At which biaxial strain in the (100) plane does the density of TiBe12 (I4/mmm) reach 2.29 g/cm³, within 0.01 g/cm³? Calculations with PBE in Quantum ESPRESSO are used to find out. Results can be obtained at 0, +0.75, +1.5 and +2.25 %, but not at intermediate settings.

The first run, at +1.5 %, gives 2.26 g/cm³. The value so far is too low. Since stretching a crystal usually lowers its density, the next setting is 0 %. It gives 2.32 g/cm³. By a linear estimate from the two most recent runs, the target lies at about +0.75 %. At +0.75 %, the nearest available setting, the result is 2.29 g/cm³. The search ends here, after three runs. The result is within the tolerance.